# Determining the strain along [11-20] under uniaxial stress that yields a target volume per atom in K6ZnS4 (P6_3mc)

This section seeks the strain along [11-20] under uniaxial stress for which K6ZnS4 (P6_3mc) attains a volume per atom of 28.02 Å³, allowing a deviation of 0.02 Å³. The volume per atom is calculated with PBEsol using VASP. Runs were possible at -1.5, -0.75, 0, +0.75 and +1.5 % only, and the discussion below is confined to these settings.

Beginning at 0 %, the first run returns 28.09 Å³. At −0.75 %, the calculation gives 28.01 Å³. This setting was selected because the preceding value was too high and because stretching a crystal usually gives it more volume.

The deviation from the target is within the tolerance. The search is accordingly complete after two runs. Interpolation between the calculated points indicates that exactly 28.02 Å³ would correspond to a setting of about −0.656 %.